# Search over strain along [001] under uniaxial stress for a given transverse strain of LaMnGe (P4/nmm)

The question is which strain along [001] under uniaxial stress brings the transverse strain of LaMnGe (P4/nmm) to -0.3 %, with a tolerance of 0.1 %. It is answered with PBEsol calculations in the unnamed code. Results can be obtained for -2, -1, +1 and +2 %, and for no setting in between or beyond.

At +2 %, the first calculation gives -0.6 %. The value so far is too low. Since a crystal that is stretched in one direction usually shrinks across it, the next setting is +1 %, which gives -0.3 %. This is within the tolerance, and the search ends here.